The aim is to find which of 12 crystals that contain gallium has a formation energy of −2.37 eV/atom, within 0.09 eV/atom, calculating one candidate at a time with PBEsol in Quantum ESPRESSO.

Listed here is volume per atom for the candidates, as found in earlier calculations.

| candidate | volume per atom (Å³) |
|---|---|
| Ga3AsP2 (Imm2) | 20.9 |
| Zr2Ga (I4/mcm) | 19.7 |
| La2AlGaNi8 (P-6m2) | 14.4 |
| Ga2InSb3 (I-4m2) | 30.4 |
| GaIn3SbAs3 (Pm) | 28.3 |
| Mg4GaSb (R-3m) | 23.9 |
| AlGaSbN (P222_1) | 18.2 |
| Ga3P2N (P3m1) | 17.1 |
| Al3Ga3As2PN3 (P31m) | 16.1 |
| AlGa3Sb3P (Pm) | 26.4 |
| Al3GaO6 (R32) | 8.9 |
| NbGaO4 (C2/m) | 12.5 |

The choice of candidates draws on earlier results for crystals that contain gallium, in which those with a larger volume per atom mostly show a higher formation energy.

Starting with Zr2Ga, the calculation gives −0.51 eV/atom. Since the result is too high, Al3GaO6 is chosen next for its smaller volume per atom of 8.9 Å³, and it gives −2.80 eV/atom. Next, NbGaO4 is chosen, since its volume per atom of 12.5 Å³ lies nearest to the 10.9 Å³ given by a straight line through the last two results. It gives −2.40 eV/atom. With this result the crystal that was looked for has been found.